Among 14 crystals of two elements, we looked for one with a maximum zone-centre phonon frequency without LO shift of 175 cm⁻¹, allowing 20 cm⁻¹, and evaluated the candidates one by one with PBEsol+U in VASP 6.6.1.

From earlier calculations, the candidates have the following values of mean nearest-neighbour distance.

```
candidate	mean nearest-neighbour distance (Å)
MnAl (CsCl type)	2.5236
MgO (wurtzite)	1.9742
TiAl (CsCl type)	2.7334
LiAg (CsCl type)	2.6848
LaAg (CsCl type)	3.2485
TiO2 (I4_1/amd)	1.9497
GdAg (CsCl type)	3.1269
CdAg (CsCl type)	2.8686
ScAl (CsCl type)	2.8976
CdO (wurtzite)	2.1921
ScAg (CsCl type)	2.9312
MgCd (CsCl type)	2.9905
ZnO (wurtzite)	1.9341
MgSc (CsCl type)	3.0863
```

Earlier results for crystals of two elements show that those with a larger mean nearest-neighbour distance mostly have a lower maximum zone-centre phonon frequency without LO shift, which guides the choice among these candidates.

1. For MgO, the first candidate, the maximum zone-centre phonon frequency without LO shift is 526 cm⁻¹.
2. This is too high, so we turned to a crystal with a larger mean nearest-neighbour distance: ScAg, whose mean nearest-neighbour distance is 2.9312 Å, gives 167 cm⁻¹.

With this the target of 175 cm⁻¹ is met within the tolerance, and this crystal is the answer.